### Screening crystals of three elements by density

Which of 11 crystals of three elements has a density of 4.635 g/cm³, within 0.200 g/cm³? The density is calculated with PBE in VASP, one candidate at a time.

The mean atomic mass of each candidate is already known:

```
candidate  structure  mean atomic mass (u)
LuSbO4      P2_12_12                  60.1
Li4B2O5         C2/c                  11.8
Mg4CdO5         I4/m                  29.0
CaPt3O4        Pm-3n                  86.2
W3MoSi8         P2/m                  72.7
NaZnSn      P6_3/mmc                  69.0
Hf3Ti5Si8         Pm                  62.5
Pr2CuO4       I4/mmm                  58.5
Ga3AlAs4       P-43m                  67.0
LaFe3Sn2      P6/mmm                  90.6
Al2GaAs3       P-3m1                  58.1
```

The choice is guided by earlier results for crystals of three elements: where the mean atomic mass is higher, the density is mostly higher as well.

1. For W3MoSi8, the first candidate, the density comes out as 8.838 g/cm³.
2. The result exceeds the target, so a crystal with a lower mean atomic mass follows. Mg4CdO5, with 29.0 u, gives 4.572 g/cm³.

After two runs, Mg4CdO5 reaches the target with 4.572 g/cm³.